## Identifying a crystal with a specified formation energy among crystals that contain gallium

The aim is to find which of 13 crystals that contain gallium has a formation energy of -0.340 eV/atom, within 0.020 eV/atom. The formation energy is calculated for one candidate at a time with PET-OMAD-S in UPET 0.3.1. Values of the mean nearest-neighbour distance from earlier calculations are available for the candidates and are summarised below.

| candidate | mean nearest-neighbour distance (Å) |
|---|---|
| Ga3In3SbAs2P3 (Cm) | 2.4736 |
| Ga2In4Sb3P3 (P3m1) | 2.5589 |
| Ga4Sb3As (I-42m) | 2.5401 |
| Al4GaIn5As6P4 (Pm) | 2.4528 |
| Al2Ga3Sb3As2 (R3m) | 2.5398 |
| GaIr2Sb (P-6m2) | 2.6010 |
| Al2GaSbAs2 (I-4m2) | 2.5051 |
| Ga2BP3 (I-4m2) | 2.1861 |
| Ga3AsP2 (Cmc2_1) | 2.3681 |
| AlGa3As3P (Cm) | 2.4053 |
| AlGaS3 (C2/m) | 2.2928 |
| Al4GaInAs2P4 (C2) | 2.3999 |
| Ga3Pt2 (P-3m1) | 2.5254 |

Among crystals that contain gallium, a larger mean nearest-neighbour distance has mostly gone together with a higher formation energy in earlier results, and the choice was made accordingly.

Starting with Ga4Sb3As, the calculated formation energy is -0.163 eV/atom.

The value is above the target, and Ga3In3SbAs2P3, with a smaller mean nearest-neighbour distance of 2.4736 Å, is tried next. It gives -0.182 eV/atom.

Because the result is too high, Al4GaInAs2P4 is calculated next, as its mean nearest-neighbour distance of 2.3999 Å is smaller. It gives -0.435 eV/atom.

From the last two results, a linear estimate gives roughly 2.4276 Å for the mean nearest-neighbour distance. The candidate left that comes nearest is AlGa3As3P (2.4053 Å). It gives -0.361 eV/atom.

Because the result is too low, Al4GaIn5As6P4 is calculated next, as its mean nearest-neighbour distance of 2.4528 Å is larger. It gives -0.304 eV/atom.

Based on the results and the rule used to guide the search, the crystal sought should have a mean nearest-neighbour distance between 2.4053 Å and 2.4528 Å. None of the remaining candidates falls within these limits, so the search was stopped. The nearest value came from AlGa3As3P (-0.361 eV/atom).